## Locating a crystal with a set transverse speed of sound among crystals that contain calcium

Which of 12 crystals that contain calcium has a transverse speed of sound of 1.90 km/s, within 0.07 km/s? Candidates are run in turn with PBEsol in VASP 6.6.1. Table of mean nearest-neighbour distances for all candidates, taken from earlier calculations:

| candidate | mean nearest-neighbour distance (Å) |
|---|---|
| K2CaMgF6 (Fm-3m) | 2.200 |
| CaLiAs (P-6m2) | 2.690 |
| SrCaMg4Sb4 (C2/m) | 2.931 |
| CaY2TeSe3 (Pm) | 2.856 |
| Ca2RuH6 (Fm-3m) | 1.886 |
| CaIn3 (Cu3Au type) | 3.279 |
| BaCaHf2O6 (Fm-3m) | 2.226 |
| CaSnPb2 (P4/mmm) | 3.400 |
| CaAlBiO (P6_3mc) | 2.168 |
| Ca2TeSe (P4/mmm) | 3.052 |
| Ba2CaTeO6 (Fm-3m) | 2.178 |
| BaCaLi2Bi2 (P-3m1) | 3.035 |

Earlier results for crystals that contain calcium show that those with a larger mean nearest-neighbour distance mostly have a lower transverse speed of sound. This guides the choice of candidates.

First candidate: SrCaMg4Sb4. Calculated transverse speed of sound: 2.57 km/s.

Too high. Moving to a larger mean nearest-neighbour distance, CaSnPb2 (3.400 Å) is calculated and yields 1.54 km/s.

Linear estimate from the last two points: mean nearest-neighbour distance about 3.236 Å. The closest remaining candidate is CaIn3, at 3.279 Å, which yields 1.93 km/s.

This is the crystal that was looked for, and the search ends.